## The biaxial strain in the (11-20) plane at which Li2TaNbO6 (R-3) attains a specified minimum direct gap

For Li2TaNbO6 (R-3), the question is which biaxial strain in the (11-20) plane yields a minimum direct gap of 2.95 eV, within 0.01 eV. The answer is sought through PBE calculations performed with VASP. The runs were restricted to -4.5, -3, -1.5 and 0 %, and no other settings can be evaluated.

The search begins at -3 %, which gives 2.88 eV.

Being too low, the result calls for a second run to establish the direction. At 0 %, the value is 2.95 eV.

This meets the target within the tolerance. The search concludes after two runs.